The target is a formation energy of -1.0649 eV/atom ± 0.0900 eV/atom. Among 13 crystals of space group C2/m, candidates are calculated one by one using MACE-MPA-0+D3(BJ) (MACE 0.3.16). Known values of mean atomic mass for all candidates are as follows.

| candidate | mean atomic mass (u) |
|---|---|
| ZrHf4Se10 | 106 |
| W2TeSe3 | 122 |
| ZrHf4S10 | 75 |
| NbNO | 41 |
| LiBiI4 | 121 |
| Hf3GeO8 | 61 |
| Cs2GeSe3 | 96 |
| ZrHf2Se6 | 102 |
| LaAlAg2O4 | 56 |
| Y6TaNbO14 | 47 |
| LaAlAu2O4 | 78 |
| LaAlCu2O4 | 45 |
| NbSeSBr2 | 73 |

Among crystals of space group C2/m, previous calculations indicate that those with a higher mean atomic mass mostly have a higher formation energy, which is used to select the next candidate.

The first candidate, NbNO, gives a formation energy of -1.7155 eV/atom. The value falls short of the target. Hf3GeO8, whose mean atomic mass is higher at 61 u, is calculated next. It gives -3.2442 eV/atom. Hf3GeO8 departs from the assumed trend, so factors other than mean atomic mass also contribute. The search continues. As the result falls short of the target, the search moves to a higher mean atomic mass. The next candidate, W2TeSe3 (122 u), yields -0.4607 eV/atom. From a linear fit to the last two results, the target corresponds to a mean atomic mass near 109 u. ZrHf4Se10, at 106 u, is calculated next: -1.3737 eV/atom. The result is too low. Next is a crystal with a higher mean atomic mass: LiBiI4, with 121 u. It gives -1.0482 eV/atom. With this result, the crystal matching the target of -1.0649 eV/atom is found.